To find the pressure at which the lattice parameter c of Si4SnC5 (I-4) comes to 4.4160 Å within 0.0040 Å, we ran PBEsol calculations in VASP. The possible settings were 0, 3, 6 and 12 GPa, and runs were restricted to these.

The search began at 0 GPa. The result was 4.4946 Å. Because pressure usually shortens the lattice parameters and the last result was too high, the next setting followed directly: 6 GPa. Its run gave 4.4532 Å. Following a straight line through the last two points, the target should be reached near 11.4 GPa. We used 12 GPa, the nearest available setting, and obtained 4.4162 Å. This was close enough to 4.4160 Å, which ended the search after three runs.